### Targeting a given transverse speed of sound within crystals that contain sulfur

Which of 9 crystals that contain sulfur reaches a transverse speed of sound of 1.871 km/s, to within 0.060 km/s? Candidates are calculated in turn with SevenNet-0+D3(BJ) in SevenNet.

Earlier calculations provide the mean nearest-neighbour distance of all candidates, as summarized below.

| candidate | structure | mean nearest-neighbour distance (Å) |
|---|---|---|
| Ba2Hf2S5O | I4/mmm | 2.5324 |
| LiBS2 | I-42d | 2.0536 |
| Zn2Cd2SeS3 | R3m | 2.4251 |
| Zn5HgSe2S4 | Cm | 2.3753 |
| ZnAl2Se2S2 | Cmm2 | 2.3223 |
| CuInS2 | Ama2 | 2.3223 |
| In4Te3S3 | P1 | 2.5511 |
| CsRbS | P4/nmm | 3.2728 |
| Bi4S4I3Cl | Pm | 2.7995 |

Within crystals that contain sulfur, those with a larger mean nearest-neighbour distance have mostly shown a lower transverse speed of sound in earlier results, and the selection follows this rule.

The search opens with In4Te3S3, at 1.159 km/s. A value that is too low calls for a smaller mean nearest-neighbour distance, so ZnAl2Se2S2, whose mean nearest-neighbour distance is 2.3223 Å, is calculated next, giving 2.580 km/s. Following a straight line through the two latest results, the target lies at a mean nearest-neighbour distance near 2.4365 Å, so Zn2Cd2SeS3 (2.4251 Å), the nearest remaining candidate, is tried and gives 1.900 km/s. This is the crystal sought, and the search ends.